The aim was to find the share of N replaced by P at which the volume per atom of Sc2AlGa3N6 (P31m) reached 20.62 Å³, within 0.50 Å³. This was determined by calculations with MACE-MPA-0 in MACE 0.3.16. The calculations were restricted to 0, 16.7, 50, 83.3 and 100 %, and no other settings were available.

At 0 %, the initial calculation yielded 12.36 Å³. Because the opening run sat at an extreme of the range and its result fell short of the target, the search continued from the one side left open. Setting 50 % was tried next and yielded 16.17 Å³. The last step had gone in the right direction but not far enough, so the next run was made further on, at 83.3 %. It gave 20.63 Å³. The value was within the tolerance, so the search concluded after three runs.